Target: a longitudinal speed of sound of 6.2 km/s ± 0.2 km/s, sought among 11 crystals of three elements. Each candidate is a separate PBEsol calculation in VASP.

Earlier calculations give the following values of volume per atom for the candidates:

<table>
<tr><th>candidate</th><th>volume per atom (Å³)</th></tr>
<tr><td>Ti2Si3C5 (R3m)</td><td>11.313</td></tr>
<tr><td>KNa3F4 (Pm-3m)</td><td>14.468</td></tr>
<tr><td>AlGa2N3 (Immm)</td><td>9.049</td></tr>
<tr><td>AlRh2W (P4/mmm)</td><td>13.774</td></tr>
<tr><td>Si5SnN8 (F-43m)</td><td>9.084</td></tr>
<tr><td>Tl2MoO6 (P-31m)</td><td>12.771</td></tr>
<tr><td>AlCuIr (half-Heusler)</td><td>14.907</td></tr>
<tr><td>La2PS (P4/mmm)</td><td>25.554</td></tr>
<tr><td>YCuAs2 (P4/nmm)</td><td>18.123</td></tr>
<tr><td>CaCdO2 (P-4m2)</td><td>16.653</td></tr>
<tr><td>VWGe (I4mm)</td><td>14.249</td></tr>
</table>

Earlier results for crystals of three elements show that those with a larger volume per atom mostly have a lower longitudinal speed of sound, and this guided the choice of candidates.

1. Starting with YCuAs2, the calculated longitudinal speed of sound is 5.1 km/s.
2. The value is below the target, so AlCuIr is chosen for its smaller volume per atom of 14.907 Å³. Its result is 4.2 km/s.
3. AlCuIr did not follow the expected tendency and moved away from the target, so volume per atom is only a partial guide. Further candidates follow. With the result too low, the next choice is Ti2Si3C5, which has a smaller volume per atom (11.313 Å³). The calculation gives 9.2 km/s.
4. Draw a straight line through the last two results. It reaches the target near a volume per atom of 13.469 Å³. The closest remaining candidate is AlRh2W (13.774 Å³), and it gives 6.1 km/s.

This crystal meets the target within the tolerance, and the search finished after four runs.